Among 8 crystals that contain lithium, one with a band gap of 2.49 eV, within 0.10 eV, was sought. The band gap was calculated for one candidate at a time with VASP at the r2SCANh level. All structures had been relaxed previously, using PBE. The mean atomic mass was available for every candidate in advance and is tabulated below.

```
candidate      structure  mean atomic mass (u)
Li2NbCo3O8          R-3m                 29.40
LiFeF4          I4_1/amd                 23.13
Li4NbBi2SbO12       Imm2                 42.62
LiNbO3               R3c                 29.57
Li2TiCu2S4            Cm                 35.23
Li2BiSbO6           Amm2                 44.06
K5LiSe3            P-62m                 48.82
LiCl           rock salt                 21.20
```

Since, for crystals that contain lithium, a higher mean atomic mass has mostly been accompanied by a smaller band gap in earlier results, candidates are chosen with this in view.

1. Li2BiSbO6 was calculated first, yielding a band gap of 1.69 eV.
2. A result below the target was obtained, so Li4NbBi2SbO12 was selected, having a lower mean atomic mass of 42.62 u. The calculation gave 1.65 eV.
3. The result for Li4NbBi2SbO12 moved away from the target, contrary to the rule of thumb. The mean atomic mass is therefore not the only factor, and the search was continued. Since the last result was too low, a candidate with a lower mean atomic mass was taken. For LiNbO3 (29.57 u), 4.69 eV was obtained.
4. A result above the target was obtained, so Li2TiCu2S4 was selected, having a higher mean atomic mass of 35.23 u. The calculation gave 2.44 eV.

The target of 2.49 eV is thus met within the tolerance, and the search is concluded after four runs.